## Finding a target band gap among films with (11-20) faces that contain antimony

Finding which of the 12 films with (11-20) faces that contain antimony has a band gap of 0.938 eV, within 0.050 eV, meant calculating the candidates one after the other, which I did with PBE in CP2K. From earlier calculations, the mean nearest-neighbour distance of each candidate is already known, as the table below shows.

| candidate | crystal structure | film | mean nearest-neighbour distance (Å) |
|---|---|---|---|
| GaInSbP(11-20) | R3m | 4.3 Å | 2.487 |
| Cd4SbPCl2(11-20) | – | 9 Å, Sb at the surface | 2.582 |
| Bi2Sb3As5(11-20) | – | 10 Å, Bi at the surface | 2.711 |
| AlGaSbP(11-20) | P3m1 | 6.1 Å | 2.442 |
| Ga2SbAs(11-20) | R3m | 8.3 Å | 2.538 |
| Ge2Sb3(11-20) | – | 11 Å, Ge at the surface | 2.725 |
| Sn2Sb3As5(11-20) | – | 10 Å, Sn at the surface | 2.769 |
| SbAs(11-20) | – | 10 Å, Sb at the surface | 2.654 |
| Ga5In3Sb2N10(11-20) | – | 8 Å, Sb at the surface | 1.980 |
| GaInSbAs(11-20) | R3m | 6.5 Å | 2.619 |
| Bi2Sb3(11-20) | – | 11 Å, Bi at the surface | 2.928 |
| TlSbTe2(11-20) | R-3m | 11.2 Å | 3.099 |

Since earlier results for films with (11-20) faces that contain antimony show that a larger mean nearest-neighbour distance mostly comes with a smaller band gap, I let this guide the choice. For SbAs(11-20), the first one I calculated, the result was 0.000 eV. Since the result was below the target, I moved to Ga5In3Sb2N10(11-20), with a smaller mean nearest-neighbour distance of 1.980 Å, and got 1.357 eV. Since the result was above the target, I moved to AlGaSbP(11-20), with a larger mean nearest-neighbour distance of 2.442 Å, and got 0.533 eV. We have now finished three runs without finding a suitable crystal. Taken together, the search rule and the results suggest a mean nearest-neighbour distance somewhere between 1.980 Å and 2.442 Å, with 0.938 eV as the value we were after, but there is no candidate left to try in that range. For reference, the closest value came from AlGaSbP(11-20), which gave 0.533 eV.